Search among crystals of four elements for a given Fermi velocity

Among 11 crystals of four elements, we search for one with a Fermi velocity of 5.13 ×10⁵ m/s, within 0.09 ×10⁵ m/s. Candidates are calculated one at a time with optB88-vdW in SIESTA. Before the calculations, each structure was relaxed with PBE.

The mean atomic mass of each candidate is already known:

| candidate | structure | mean atomic mass (u) |
|---|---|---|
| HfMoCN | R3m | 75.1 |
| AlGaCoRu | P4mm | 64.2 |
| AlCdCoRu | P4mm | 74.8 |
| LuAuPF | R3m | 105.5 |
| ZnCoPdPt | Pmm2 | 106.5 |
| ZrMoCN | R3m | 53.3 |
| AlCoRuGe | P4mm | 64.9 |
| NbMoCN | R3m | 53.7 |
| TiMoCN | R3m | 42.5 |
| AlInCoRu | P4mm | 75.5 |
| AlCoRuSn | P4mm | 76.4 |

Among crystals of four elements, a higher mean atomic mass has mostly gone with a lower Fermi velocity in earlier results. The search uses this as a guide.

1. The Fermi velocity of HfMoCN, the first candidate, comes out as 4.95 ×10⁵ m/s.
2. The result is too low. Next is AlCoRuGe, whose mean atomic mass is lower (64.9 u), giving 3.75 ×10⁵ m/s.
3. With AlCoRuGe, the result moved away from the target despite its mean atomic mass. The mean atomic mass is thus only a partial guide, and the search proceeds. To raise the result, TiMoCN is chosen for its lower mean atomic mass of 42.5 u. It gives 5.09 ×10⁵ m/s.

This is within tolerance of the target, 5.13 ×10⁵ m/s, so this crystal is the one sought. The search took three runs.